We have 11 crystals of two elements and want one whose minimum direct gap is 2.540 eV, give or take 0.200 eV. The minimum direct gap is calculated with VASP at the PBEsol level, one crystal at a time.

Earlier calculations give the formation energy for every candidate, as shown here.

```
candidate,formation energy (eV/atom)
AlN (wurtzite),-1.52
BeF2 (P6_222),-3.26
NaAs (P2_12_12_1),-0.36
Al2O3 (Ia-3),-3.11
NaO (P-62m),-1.12
BeO (wurtzite),-2.85
Si3C5 (P-43m),0.15
CO2 (P4_12_12),-0.98
Lu2S3 (R-3c),-2.03
ZnCl2 (Pna2_1),-1.16
CaC2 (C2/c),0.06
```

Among crystals of two elements, a higher formation energy has mostly gone with a smaller minimum direct gap in earlier results, and this helps us decide what to try next.

The first candidate is Al2O3. Its minimum direct gap comes out as 5.329 eV. That is too high, so we pick a crystal with a higher formation energy: Lu2S3, whose formation energy is -2.03 eV/atom. It gives 2.605 eV. This lies within the tolerance, so we have found our crystal after two runs.